**Tuning the density of ZnSiN2 (P3m1) by biaxial strain in the (11-20) plane**

This section describes a search for the biaxial strain in the (11-20) plane that brings the density of ZnSiN2 (P3m1) to 4.61 g/cm³, with a tolerance of 0.01 g/cm³. All runs use PBE in CP2K. Only the settings 0, +1, +2 and +3 % are available for runs.

The initial setting is +2 %, for which the calculation gives 4.54 g/cm³.

Because stretching a crystal usually lowers its density and the current value is too low, 0 % is chosen for the next run. It yields 4.67 g/cm³.

From a linear estimate based on the last two results, the target is expected near +0.9 %. The closest setting that can be used is +1 %, where 4.61 g/cm³ is obtained.

This is within the tolerance around the target of 4.61 g/cm³, and the search is ended after three runs.